Picking a crystal by its heat capacity at 300 K from crystals of space group P4/mmm

Here the search runs over crystals, not settings: 10 crystals of space group P4/mmm, each calculated in turn with PET-OMAD-S in UPET 0.3.1, until one has a heat capacity at 300 K of 23.8 J/(K·mol of atoms) within 0.1 J/(K·mol of atoms). Here is the volume per atom of each candidate, as found in earlier calculations.

```
candidate  volume per atom (Å³)
Ca2TeSe                   28.35
TaNbMo2                   16.30
Ba2TeSe                   38.77
Sr2TeSe                   33.08
HfTa3C4                   11.21
PdIr                      14.20
MgCdO2                    11.55
LaPbS2                    25.12
CuPt                      13.23
AlCuPt2                   13.60
```

Earlier results show a rule for crystals of space group P4/mmm: if the volume per atom is larger, the heat capacity at 300 K is mostly higher too. The choice follows this rule. The calculation for HfTa3C4, the first candidate, gives 18.6 J/(K·mol of atoms). Too low. We pick a crystal with a larger volume per atom, Ba2TeSe (38.77 Å³), and get 25.2 J/(K·mol of atoms). Draw a straight line through the last two results: it reaches the target at a volume per atom of about 32.92 Å³. Among those left, Sr2TeSe with 33.08 Å³ is nearest. Its result is 24.8 J/(K·mol of atoms). A linear estimate from the last two results points to a volume per atom near 18.85 Å³. The closest remaining candidate is TaNbMo2, at 16.30 Å³, which gives 23.8 J/(K·mol of atoms). So this is the crystal we wanted, found after four runs.